At what share of Sr replaced by Ca does the lattice parameter c of SrHg (CsCl type) reach 6.79 Å, within 0.02 Å? Calculations with PBEsol in GPAW answer this. The choice of setting is limited to 0, 33.3, 66.7 and 100 %.

At 66.7 %, the result is 6.60 Å. The value is too low. One run cannot tell the direction. We try 33.3 % next and get 6.70 Å.

A straight line through the last two results points to 3 %. The nearest setting we can use is 0 %. It gives 6.80 Å. This is within the tolerance. The search ends.